# Finding the pressure at which K2CuBiBr6 (Fm-3m) reaches a chosen minimum direct gap

This part asks at which pressure the minimum direct gap of K2CuBiBr6 (Fm-3m) comes to 1.60 eV, with a tolerance of 0.01 eV. To answer this, calculations were run with RPBE in SIESTA 5.4.2. Calculations can only be carried out at the following settings: 0, 1, 2 and 4 GPa.

The search starts at 0 GPa, where the result is 1.53 eV. Since the first result was too low and it came from the setting at the very end of the range, the search had to move in the only direction left. This led to 2 GPa, which gave 1.68 eV.

From the last two runs, a straight line would reach the target near 0.9 GPa. Since the nearest available setting is 1 GPa, the next run uses it and gives 1.61 eV. The result is within the tolerance, so the search is complete after three runs.